Search over share of Ta replaced by Nb for a target lattice parameter c in TaGe2 (P6_222)

For TaGe2 (P6_222), the goal is a lattice parameter c of 6.9029 Å within 0.0020 Å, and the share of Ta replaced by Nb that gives it is sought through MACE-MPA-0 calculations in MACE. Runs are possible at 0, 33.3, 66.7 and 100 % only, so the answer has to be one of these settings.

The search begins at 100 %, with a result of 6.9164 Å. Starting at the edge of the range produced a result that was too high. The search therefore continues on the one remaining side with 66.7 %, for which the calculation gives 6.9034 Å. With this value inside the tolerance, the search stops after two runs.